### Tuning the lattice parameter c of WO3 (P6/mmm) by pressure

The question is which pressure brings the lattice parameter c of WO3 (P6/mmm) to 3.791 Å, within 0.002 Å. Each run uses PBEsol in the unnamed plane-wave code. Runs can be made at 0, 1.5, 3 and 6 GPa and at no other settings.

Starting at 0 GPa gives 3.800 Å. The value so far is too high. Since pressure usually shortens the lattice parameters, the next run uses 1.5 GPa, which gives 3.791 Å. The run at 1.5 GPa lands within tolerance: 3.791 Å. Total: two runs.